At what biaxial strain in the (010) plane does the mean nearest-neighbour distance of GeSnO4 (Cmmm) come to 1.98 Å, within a tolerance of 0.01 Å? This is settled by calculations at the CHGNet 0.3.0 level in the chgnet package. Calculations are, however, available only at -3, -1.5, 0, +1.5 and +3 %, so the answer must be drawn from these settings alone.

At -3 %, the calculation yields 1.90 Å. It is known that stretching a crystal usually moves its atoms apart. As the result obtained so far is too low, the search moves accordingly to -1.5 %, where the value is 1.93 Å. Drawing a straight line through the two most recent results, one expects the target at roughly +1.0 %. At +1.5 %, the nearest available setting, the value is 1.98 Å. As this is within the tolerance of the target, the search is complete, having required three runs in all.